Search among 12 crystals that contain caesium for a band gap of 1.53 eV within 0.20 eV, calculating one candidate at a time with HSE06@PBE in GPAW. The input structures are PBEsol relaxed structures. Known mean atomic mass of the candidates:

```
candidate,structure,mean atomic mass (u)
CsSnI2Cl,Pmmm,108
Cs2ClF,P4/mbm,80
CsNb2SbO7,P4/mmm,50
Cs2Pb2Br3Cl3,Fmmm,103
CsLiNb2O6,R32,42
Cs2Pb2I3Br3,Pmmm,130
CsBiF6,R-3,57
Cs3KIBrCl2,P4/mmm,89
CsAsF6,R-3m,40
CsK3Se6,Cm,72
Cs2Pb2Br3Cl3,Pmmm,103
Cs3TaO8,I-42m,59
```

Among crystals that contain caesium, a higher mean atomic mass has mostly gone with a smaller band gap in earlier results. The choice follows this.

Run 1 is CsSnI2Cl, with band gap at 2.17 eV. The result is too high, so Cs2Pb2I3Br3 follows, its mean atomic mass higher at 130 u. Result 1.64 eV. This crystal lies within tolerance of the target, and the search is complete.